Search over biaxial strain in the (001) plane for a set volume per atom of MgZnIn4O8 (F-43m)

The question is which biaxial strain in the (001) plane brings the volume per atom of MgZnIn4O8 (F-43m) to 12.87 Å³, within 0.02 Å³. Calculations with PBE in VASP answer it. The available settings are -3, -2, -1 and 0 %. No others can be run.

Run one is at 0 %. It gives 13.25 Å³. The value so far is too high. It is known that stretching a crystal usually gives it more volume. This points to -2 %. The run there gave 13.00 Å³. The linear estimate from the last two runs is about -3.0 %. The closest setting on offer is -3 %. The result is 12.87 Å³. This matches the target within the tolerance. The search ends here.